## Search over share of Na replaced by Li for a target density of NaI (rock salt)

I wanted to know at which share of Na replaced by Li the density of NaI (rock salt) reaches 3.950 g/cm³, within 0.020 g/cm³. I answered this with calculations using r2SCAN in VASP. I can only run the calculation at the following settings: 0, 25, 75 and 100 %.

I started at 100 %, which gives 4.124 g/cm³. The first run was at an extreme setting and gave a value that was too high. Only settings on one side of it remain, so I continued with 25 %, which gives 3.767 g/cm³.

The linear estimate from the last two runs is about 63 %. I used 75 %, the nearest setting available, and it gives 3.950 g/cm³. That result lies close enough to the target of 3.950 g/cm³, and the search stops after three runs.